Search for the strain along [001] under uniaxial stress that gives NaCl (rock salt) the wanted volume per atom

Using CP2K 2026.2 with LDA, a series of runs for NaCl (rock salt) was made to locate the strain along [001] under uniaxial stress that gives a volume per atom of 20.885 Å³ to within 0.020 Å³. Runs are restricted to -1, 0, +1 and +2 %.

Starting at 0 %, the calculation yields 20.745 Å³. So far the result is too low, and stretching a crystal usually gives it more volume. The search therefore moves to +2 %, where the value is 21.043 Å³.

A linear estimate from the last two points puts the target near +0.9 %, so the next run is at +1 %, the closest available setting. It yields 20.895 Å³. This lies within the tolerance, so the search ends here.